How the biaxial strain in the (100) plane sets the minimum direct gap of ZrHfGe2O8 (P2)

Suppose we need the minimum direct gap of ZrHfGe2O8 (P2) to be 3.66 eV, to within 0.01 eV. At which biaxial strain in the (100) plane does that happen? Calculations with PBEsol in ABINIT can tell us. For this question, the allowed settings are -1, -0.5, 0, +0.5 and +1 %. A run at any other setting is not possible.

As a first run, we take 0 %. This gives 3.64 eV. Since the result is too low and a single run cannot show the direction, we try +0.5 % next, which gives 3.62 eV.

A straight line through the last two runs reaches the target at about −0.50 %. The nearest available setting is −0.5 %, which gives 3.66 eV. This result is close enough to the target of 3.66 eV, and the search stops here after three runs.

Here is a summary of all the runs, arranged in the order in which they were performed.

```
strain (%),minimum direct gap (eV)
0,3.64
0.5,3.62
-0.5,3.66
```